Selecting a crystal by minimum direct gap from crystals of space group Fmm2

Candidates come from a set of 9 crystals of space group Fmm2, and HSE06@PBE calculations in GPAW 26.7.0 give the minimum direct gap of each in turn until one reaches 1.044 eV, within 0.050 eV. A relaxation with PBE precedes these calculations and supplies the crystal structures.

The table below lists the known mean atomic mass for every candidate.

```
candidate    mean atomic mass (u)
AlGaIn2As4                  78.25
K2Au2I3Cl3                  95.92
AlGaIn2P4                   56.28
AlGaIn2N4                   47.80
Rb2Au2I3Cl3                105.19
Al3GaSb2As2                 68.00
Mg2Zn2TeSe3                 67.99
Al3InAs2P2                  50.94
Al3GaAs2P2                  45.31
```

Among crystals of space group Fmm2, a higher mean atomic mass mostly goes with a smaller minimum direct gap, according to earlier results. The search uses this to choose among the candidates.

We start with AlGaIn2As4, which gives 0.751 eV. This is too low, so the next candidate has a lower mean atomic mass: Al3GaSb2As2, at 68.00 u. It gives 1.076 eV. After two runs, Al3GaSb2As2 reaches 1.076 eV and so meets the target of 1.044 eV.